### Matching a required volume per atom within crystals of space group Cm

Among 11 crystals of space group Cm, one with a volume per atom of 21.2 Å³ (tolerance 0.5 Å³) is sought. The volume per atom is calculated candidate by candidate using PET-OMat-S in UPET 0.3.1. The table below gives the known mean atomic mass of every candidate.

| candidate | mean atomic mass (u) |
|---|---|
| GaIn2BN4 | 45.78 |
| ScAl2GaInN5 | 35.35 |
| ZnBe2CdTeSe3 | 70.04 |
| Y3Al5N8 | 32.11 |
| Zn3HgSe2S2 | 77.35 |
| TaNb3AsP3 | 78.44 |
| Ti3VO8 | 26.88 |
| Ge2As2Te4S | 93.06 |
| HfSnS3O | 68.23 |
| ScAl7N8 | 21.62 |
| SiGe8Sn | 72.78 |

In earlier results for crystals of space group Cm, those with a higher mean atomic mass have mostly had a larger volume per atom. This trend, which holds for crystals of space group Cm, is used to guide the choice.

The first calculation, for ScAl2GaInN5, gives a volume per atom of 12.6 Å³. The value is below the target. The next candidate has a higher mean atomic mass: ZnBe2CdTeSe3, at 70.04 u, which gives 23.0 Å³. On a linear estimate, the target corresponds to a mean atomic mass near 64.04 u. Among the remaining crystals HfSnS3O is closest, at 68.23 u, and its result is 21.4 Å³. With this result the crystal sought has been found, and the search ends.